**The share of Hf replaced by Al needed for a given transverse speed of sound of HfB2 (P6/mmm)**

To find the share of Hf replaced by Al at which HfB2 (P6/mmm) has a transverse speed of sound of 4.64 km/s within 0.02 km/s, runs at several settings are calculated with PET-OMAD-S in UPET 0.3.1. Calculations are available only at 0, 25, 50 and 75 %.

The first run, at 0 %, gives 4.28 km/s. At the first setting, which lies at the edge of the range, the value was too low. The search continues on the only side left, with 25 %, and the result is 4.34 km/s. The last step went the right way but not far enough, so the next run is at 75 %, further on. It gives 4.65 km/s. The result is within the tolerance, and with that the search is complete after three runs.

Each of the runs described so far appears in the table below, in the order in which it was carried out.

<table>
<tr><th>share replaced (%)</th><th>transverse speed of sound (km/s)</th></tr>
<tr><td>0</td><td>4.28</td></tr>
<tr><td>25</td><td>4.34</td></tr>
<tr><td>75</td><td>4.65</td></tr>
</table>